The task is to determine the biaxial strain in its plane that brings the minimum direct gap of WMoO6 (single layer) to 2.50 eV ± 0.02 eV, by calculations with r2SCAN in VASP 6.6.1. Calculations are available only at -0.8, 0, +0.8 and +1.6 %.

Starting at 0 %, the calculation returns 2.61 eV. A second point is needed, as the first is too high and says nothing about the trend. At -0.8 % the value is 2.50 eV. With the target at 2.50 eV, the result falls within the tolerance. The search therefore stops.